At which strain along [0001] under uniaxial stress does the minimum direct gap of LuF3 (P-3m1) reach 7.022 eV, within 0.010 eV? We answer this with a series of AM05 calculations in Elk. The calculations start from structures that had already been relaxed with PBE. Only the settings -3.6, -2.4, -1.2 and 0 % were available for the calculations, and any answer must be drawn from them.

The search opens with a run at 0 %, which gives 7.100 eV. With the first run at a limit of the range and its value too high, the search could move in one direction only. It turned next to -1.2 %, and the result was 7.054 eV. Drawing a straight line through the last two results places the target near -2.0 %. The run at -2.4 %, the nearest possible setting, gives 6.996 eV. Neither -2.4 % nor -1.2 % meets the target within the tolerance, even though these neighbouring settings give results on either side of 7.022 eV. The smaller deviation belongs to -2.4 %, which gives 6.996 eV, while a straight line between the two results reaches the target near -1.9 %.